Which of 9 crystals of space group Pmm2 that contain selenium has a maximum zone-centre phonon frequency without LO shift of 131.24 cm⁻¹, within 6.00 cm⁻¹? You calculate the maximum zone-centre phonon frequency without LO shift for one candidate at a time with r2SCAN in VASP. You start from the known mean atomic masses of the candidates, listed below.

| candidate | mean atomic mass (u) |
|---|---|
| CdPbTeSe | 131.55 |
| SnPbSeS | 109.24 |
| ScCuSeO | 50.87 |
| MgHgTeSe | 107.87 |
| HgPbTeSe | 153.59 |
| GeSnTeSe | 99.48 |
| SnPbSe2 | 120.96 |
| CdHgTeSe | 129.89 |
| Hg4TeSe3 | 145.86 |

Among crystals of space group Pmm2 that contain selenium, those with a higher mean atomic mass mostly have a lower maximum zone-centre phonon frequency without LO shift in earlier results, and this guides our choice.

The search begins with CdHgTeSe. The calculation yields a maximum zone-centre phonon frequency without LO shift of 168.50 cm⁻¹.

That is too high, so the next candidate has a higher mean atomic mass: CdPbTeSe, with 131.55 u. It gives 157.15 cm⁻¹.

To bring the value down, you take Hg4TeSe3, with a higher mean atomic mass (145.86 u), and obtain 165.64 cm⁻¹.

With Hg4TeSe3, the value moves the wrong way. The mean atomic mass does not tell the whole story, so you keep searching. Since the value exceeds the target, HgPbTeSe comes next, with a higher mean atomic mass of 153.59 u. It gives 134.59 cm⁻¹.

The value is close enough to 131.24 cm⁻¹, so this crystal is the answer.